Minimum direct gap as a selection criterion for crystals of space group R3

Problem: from 10 crystals of space group R3, find a crystal with a minimum direct gap of 2.28 eV (tolerance 0.10 eV). The minimum direct gap is computed with LDA in VASP 6.6.1 for one candidate at a time.

Values of formation energy, known from earlier calculations, are as follows for each candidate.

```
candidate   formation energy (eV/atom)
Mg2ZrGeO6                       -3.001
La2SnPbO6                       -2.721
HfPbBi2O6                       -2.146
Al3GaS6                         -1.081
Al2GaInSe6                      -0.626
LaScAlBiO6                      -3.222
Al3GaSe6                        -0.727
Al3GaO6                         -3.176
Zr3Si3N8                        -1.446
ScAlGaInO6                      -2.860
```

For crystals of space group R3, earlier results suggest that a higher formation energy usually comes with a smaller minimum direct gap, so the choice follows that trend.

1. We start with Al2GaInSe6, which gives 0.40 eV.
2. The last value is too low. Choosing a lower formation energy leads to HfPbBi2O6, with a formation energy of -2.146 eV/atom, which gives 2.27 eV.

The search ends here after two runs: this crystal meets the target.